Which of 12 crystals that contain germanium had an electronic permittivity of 4.42, within 0.10? To find out, we calculated the electronic permittivity of one candidate at a time, using PBEsol in VASP. Earlier calculations had given us the band gap for each candidate. The table below lists them.

\begin{tabular}{lrr}
\hline
candidate & structure & band gap (eV) \\
\hline
SiGeSnN4 & Cc & 1.6 \\
HfGeO4 & I-4m2 & 3.0 \\
Ba2SiGeN4 & I-4 & 2.4 \\
SiGe2SnO8 & Pm & 1.7 \\
Sr2ZrGeO6 & Fm-3m & 4.3 \\
ZrPtGe & half-Heusler & 1.2 \\
TiGeN2O & Cc & 2.6 \\
Cs2GeCl6 & Fm-3m & 2.2 \\
GeTeO4 & Cmmm & 0.4 \\
HfGe2SnO8 & I-4m2 & 2.4 \\
Ti3GeO8 & P2/m & 1.6 \\
Si5GeN8 & R-3m & 2.3 \\
\hline
\end{tabular}

Our choice was guided by earlier results for crystals that contain germanium. In those, a larger band gap had mostly come with a lower electronic permittivity.

As the first candidate we took GeTeO4. The result was 7.72. The result was above the target. We therefore picked ZrPtGe, with a larger band gap of 1.2 eV, and got 17.24. Against the rule of thumb, ZrPtGe took us further from the target. This showed that the band gap alone did not decide the result, and the search went on. Since the value was too high, the next candidate needed a larger band gap. We took Sr2ZrGeO6 (4.3 eV), which gave 4.44. Its result fell within the tolerance of the target, and we ended the search after three runs.